Finding the pressure that gives BaSrPb2S6 (I-42m) the lattice parameter c I want

To find the pressure at which BaSrPb2S6 (I-42m) has a lattice parameter c of 11.36 Å (within 0.01 Å), I ran a series of LDA calculations with SIESTA 5.4.2. Runs are only possible at 0, 1, 2 and 3 GPa, so the answer has to come from one of those settings.

The search begins at 0 GPa, which gives 11.55 Å. At this point the result is too high. We know that pressure usually shortens the lattice parameters, so the search moves to 1 GPa, and that run gives 11.49 Å. A linear estimate from the last two results points to roughly 3.2 GPa. Running at 3 GPa, the nearest setting to that, gives 11.36 Å. With 11.36 Å at 3 GPa, the target of 11.36 Å is reached within tolerance, which took three runs.